Using MACE-MPA-0+D3(BJ) in MACE, we calculate the transverse speed of sound of 14 crystals that contain oxygen one by one until we find a transverse speed of sound of 3.73 km/s within 0.10 km/s.

Previous calculations have already given the volume per atom of all candidates, summarised below.

```
candidate            volume per atom (Å³)
ScTaSi2O8 (I-4m2)                   10.58
Mg4TiSnO8 (P2/m)                    10.81
LaYAl2O6 (P-3m1)                    12.61
ScZn2Ga3O8 (R-3m)                   11.00
BaSrZrTiO6 (Pmm2)                   13.80
Zr3HfO8 (R-3m)                      11.12
KNbWO6 (Imma)                       15.79
GePbN2O (Cm)                        16.33
GaIn3Cu4O8 (C2/m)                   13.32
Cs3AgO (P6_3/mmc)                   37.83
BaBrClO6 (Cc)                       17.88
BaSrTi2O6 (Fm-3m)                   12.46
Si3SnO8 (C2)                        15.14
BaSrZrSnO6 (P4/mmm)                 14.45
```

Previous results for crystals that contain oxygen indicate that the transverse speed of sound is mostly lower when the volume per atom is larger. That helps us choose among the candidates.

1. The first calculation, for Si3SnO8, gives 2.81 km/s.
2. The result is below target, so ScTaSi2O8, with a smaller volume per atom of 10.58 Å³, is next. It gives 4.29 km/s.
3. Fitting a straight line to the last two results points to a volume per atom of about 12.31 Å³. The nearest candidate left is BaSrTi2O6 with 12.46 Å³, and we find 4.53 km/s.
4. Against the expected trend, BaSrTi2O6 takes us further from the target. The volume per atom alone does not decide the outcome, and we go on. As the result lies above the target, BaSrZrSnO6 is chosen next for its larger volume per atom of 14.45 Å³. It yields 3.78 km/s.

The search ends here, since this is the crystal we wanted.